# Adjusting biaxial strain in the (001) plane to reach a target volume per atom for GaInP2 (Pmn2_1)

The task is to find the biaxial strain in the (001) plane at which GaInP2 (Pmn2_1) has a volume per atom of 22.32 Å³, to within 0.03 Å³. I use r2SCAN in the unnamed code for the runs. Runs are possible at -2.25, -1.5, -0.75 and 0 %, and at no settings outside this list.

Starting at 0 %, I get 22.86 Å³. So far the result has been too high. Stretching a crystal usually gives it more volume, which is why I chose -1.5 % for the next run. The result was 22.50 Å³. The straight line through the last two results crosses the target at about -2.25 %. At the nearest setting, -2.25 %, I get 22.31 Å³. The value is within the tolerance, which completes the search in three runs.